# Finding the shear strain between [001] and [110] that brings MoSi2 (I4/mmm) to a chosen mean nearest-neighbour distance

This search asks which shear strain between [001] and [110] gives MoSi2 (I4/mmm) a mean nearest-neighbour distance of 2.5574 Å, to within 0.0010 Å. Each step is an HSE06 calculation in the unnamed plane-wave code. Each candidate setting must come from this list: 0, +1.8, +3.6 and +5.4 %.

Starting at 0 %, we get 2.5690 Å. The search starts at an extreme setting, and the value there is too high. That leaves only one direction to go. Setting +3.6 % comes next and yields 2.5572 Å. That is within the tolerance, so the search stops here. If we interpolate between the runs, the setting for exactly 2.5574 Å is about +3.54 %.